We look for a band gap of 4.5 eV, within 0.1 eV, among 10 crystals of space group Pm-3m that contain fluorine. Each candidate is calculated separately. The method is PBEsol, the program SIESTA. For each candidate, earlier calculations provide the volume per atom. The following table collects them.

| candidate | volume per atom (Å³) |
|---|---|
| Li4ClF3 | 10.6 |
| Cs3NaF4 | 23.9 |
| CaPb3F8 | 16.2 |
| NaLi3F4 | 9.5 |
| CsK3F4 | 20.7 |
| Ca3PbF8 | 14.3 |
| Li4Cl3F | 14.8 |
| Rb4I3F | 44.4 |
| Na3LiF4 | 11.6 |
| Rb4IF3 | 32.4 |

Among crystals of space group Pm-3m that contain fluorine, a larger volume per atom mostly goes with a smaller band gap. Earlier results show this. It guides our choice.

Our first choice is Ca3PbF8. The calculated band gap is 5.0 eV. Too high. We need a larger volume per atom, so we take CaPb3F8 (16.2 Å³). It gives 4.5 eV. The result is close enough to 4.5 eV, and the search stops here.